Screening crystals that contain arsenic for a crystal with a given estimated Vickers hardness

The aim is to find which of 16 crystals that contain arsenic has an estimated Vickers hardness of 6.91 GPa within 0.10 GPa. Calculations with PET-OMat-S in UPET treat the candidates one after the other. We list the formation energy of all candidates, taken from earlier calculations, in the table below.

| candidate | structure | formation energy (eV/atom) |
|---|---|---|
| In8Sb3As5 | Pmm2 | −0.1734 |
| In5Sb3As2 | R3m | −0.1422 |
| AlGa2In3As3P3 | P31m | −0.2736 |
| Ga5As2P3 | R3m | −0.3758 |
| AlGa2In2As4P | Cm | −0.3212 |
| AlGaInAs3 | P6_3mc | −0.3189 |
| AlIn6Sb3As4 | R3m | −0.1702 |
| GaIn2AsP2 | Cm | −0.2465 |
| In4SbAs2P | Amm2 | −0.1739 |
| In4SbAs2P | Pmm2 | −0.1875 |
| Ga5As4P | R3m | −0.3423 |
| Al5GaAs3P3 | Cm | −0.5187 |
| AlGa5As2P4 | Cm | −0.4148 |
| Al6AsP5 | C222 | −0.6014 |
| Ga2InAsP2 | Imm2 | −0.3178 |
| Al2InB3As6 | Cm | 0.0832 |

The choice of candidates follows a trend seen in earlier results for crystals that contain arsenic. In these, a higher formation energy usually comes with a lower estimated Vickers hardness. The first candidate is AlGaInAs3, whose estimated Vickers hardness comes out at 4.86 GPa. The value falls short of the target. We therefore choose Al5GaAs3P3, whose formation energy is lower at −0.5187 eV/atom, and obtain 6.49 GPa. A linear estimate from the last two results places the target near a formation energy of −0.5702 eV/atom. The nearest remaining candidate, Al6AsP5 with −0.6014 eV/atom, yields 6.91 GPa. This makes it the crystal sought, and the search stops here.